Target density for WMoO6 (Amm2) through adjustment of the biaxial strain in the (001) plane

We want to find the biaxial strain in the (001) plane at which WMoO6 (Amm2) has a density of 5.48 g/cm³, give or take 0.01 g/cm³. The runs use PBEsol in the unnamed code. We can run the calculation at -1.6, -0.8, 0, +0.8 and +1.6 %, and at no other setting.

Our starting point is 0 %, which gives 5.58 g/cm³.

The result so far is too high, and stretching a crystal usually lowers its density. On that basis the search continues with +1.6 %, which returns 5.48 g/cm³.

This meets the target of 5.48 g/cm³ within the tolerance, so no further runs are needed.